At which share of Ni replaced by Pd does the mean nearest-neighbour distance of LaNi5 (P6/mmm) reach 2.632 Å, within 0.006 Å? We answer this with PBEsol calculations in Quantum ESPRESSO 7.5. Runs are possible only at 0, 20, 60, 80 and 100 %.

First run: 80 %, giving 2.643 Å. The value is above the target. To find the direction, we run at 20 % and get 2.495 Å. Between 20 % and 80 % the result crosses the target. At 60 % it is 2.612 Å. Between 60 % and 80 % there is no further setting to try. Their results enclose 2.632 Å, yet neither is within the tolerance. The closer one is 80 %, at 2.643 Å. A linear estimate places the target near 73 %.